**Which of the films with (0001) faces has the wanted work function**

We search 9 films with (0001) faces for a work function of 4.26 eV, allowing 0.06 eV. The candidates are calculated one after another with PBE, using CP2K 2026.2. From earlier calculations we know the mean nearest-neighbour distance of each candidate. These values are collected below.

| candidate | crystal structure | film | mean nearest-neighbour distance (Å) |
|---|---|---|---|
| GaCu6Sn(0001) | – | 8 Å, Ga at the surface | 2.6680 |
| Ge3Br(0001) | – | 10 Å, H-capped, Br at the surface | 2.4125 |
| Li(0001) | – | 10 Å, Li at the surface | 3.0022 |
| Te5Se2(0001) | – | 14 Å, Se at the surface | 2.6951 |
| Ca2La(0001) | – | 9 Å, Ca at the surface | 3.7866 |
| TaGe2(0001) | – | 11 Å, Ge at the surface | 2.6130 |
| LiAg2(0001) | P-3m1 | 13.6 Å | 2.7536 |
| Ru(0001) | hcp | 6.4 Å | 2.6066 |
| Sc3Cd(0001) | P6_3/mmc | 7.8 Å | 3.1343 |

Earlier results for films with (0001) faces show that those with a larger mean nearest-neighbour distance mostly have a smaller work function. This guides the choice. First, Sc3Cd(0001) is calculated. The result is 3.69 eV. This is too low, so the next candidate should have a smaller mean nearest-neighbour distance: LiAg2(0001), with 2.7536 Å. It gives 4.00 eV. The linear estimate from the last two results is a mean nearest-neighbour distance of about 2.4343 Å. Of the crystals left, Ge3Br(0001), at 2.4125 Å, is nearest, and it gives 5.42 eV. A linear estimate based on the last two results points to a mean nearest-neighbour distance of about 2.6911 Å. We take Te5Se2(0001), whose mean nearest-neighbour distance of 2.6951 Å is closest among those left, and get 5.11 eV. Across four runs, no crystal was found that meets the requirement. The reasoning is as follows: the rule and the results gathered so far point to a mean nearest-neighbour distance between 2.6951 Å and 2.7536 Å, but none of the candidates still untried has a value in that window. The closest result was obtained for LiAg2(0001), namely 4.00 eV.